Adjustment of the mean nearest-neighbour distance of PdSbI (Pca2_1) by biaxial strain in the (001) plane

This entry records the search for the biaxial strain in the (001) plane at which the mean nearest-neighbour distance of PdSbI (Pca2_1) reaches 2.688 Å, within 0.004 Å. Each run is a PBE+D3(BJ) calculation performed in VASP. Calculations are available only at the following settings: -4.5, -3, -1.5 and 0 %.

The initial setting is 0 %, and the corresponding result is 2.731 Å. So far the result is too high. It is known that stretching a crystal usually moves its atoms apart. The search therefore moves to −1.5 %, which yields 2.709 Å. The straight line defined by the last two runs meets the target at approximately −2.9 %. The next run is therefore made at −3 %, the nearest available setting, giving 2.688 Å. The result is within the tolerance, so no further run is needed. In total, three runs were made.